Calculations with PBEsol in the unnamed plane-wave code were made to find at which share of S replaced by Se the lattice parameter c of Ba2CoCu2S2O2 (I4/mmm) would come to 19.784 Å, with a tolerance of 0.030 Å. Only the settings 0, 25, 50, 75 and 100 % were open to calculation.

A first run was made at 25 %. It gave 19.949 Å. The value was too high. Since one run alone did not indicate the direction, a second one followed at 0 %, giving 19.800 Å. The result was therefore close enough to the target of 19.784 Å, and no further runs were made.